This section determines the biaxial strain in the (001) plane required for Ni2Cu3 (C2/m) to reach a mean nearest-neighbour distance of 2.4804 Å within 0.0050 Å. All runs were performed in VASP 6.6.1 at the r2SCAN level. Only the settings -4.5, -3, -1.5 and 0 % can be used for the runs.

At -4.5 %, the first calculation yielded 2.3862 Å. It is known that stretching a crystal usually moves its atoms apart. Because the current value is too low, -3 % was chosen next, and it yielded 2.4165 Å.

A straight line through the last two runs reaches the target at about +0.2 %. The nearest available setting, 0 %, gave 2.4817 Å. The target of 2.4804 Å is thereby met within the tolerance, and the search was stopped.